# CdI2 (single layer): setting the ionisation energy through the choice of biaxial strain in its plane

Which biaxial strain in its plane brings the ionisation energy of CdI2 (single layer) to 6.918 eV, within 0.010 eV? Calculations with HSE06 in VASP can answer this. These values refer to structures relaxed beforehand with PBEsol. No settings other than -0.8, 0, +0.8 and +1.6 % can be used for the runs.

At 0 %, the calculation gives 6.956 eV. Because the result is too high and the trend is not yet known, I ran a second calculation at +1.6 %. The result was 7.075 eV. Linearly, the target would be reached at about −0.51 %. The nearest setting available is −0.8 %, and it yields 6.883 eV. Between −0.8 % and 0 %, two adjacent settings, the result passes the target of 6.918 eV, but neither lies within the tolerance. The search therefore concludes without a match. The nearest result is that of −0.8 %, at 6.883 eV, and a straight line between the two results suggests the target would be reached at approximately −0.42 %.